# Tuning the mean nearest-neighbour distance of Ba2TaAlO6 (P4/mmm) by biaxial strain in the (001) plane

Task: find the biaxial strain in the (001) plane at which the mean nearest-neighbour distance of Ba2TaAlO6 (P4/mmm) reaches 2.1398 Å, within 0.0020 Å. Calculations with MACE-MPA-0 in MACE answer this. The available settings are limited to -2, -1, 0, +1 and +2 %. No other values can be run.

Run 1 is at 0 %: 2.1565 Å. The value is too high. Since stretching a crystal usually moves its atoms apart, the next run uses -1 %, which gives 2.1487 Å. The last two runs, joined by a straight line, meet the target at roughly -2.1 %. The next run is at -2 %: 2.1386 Å. The target is met within the tolerance, which ends the search.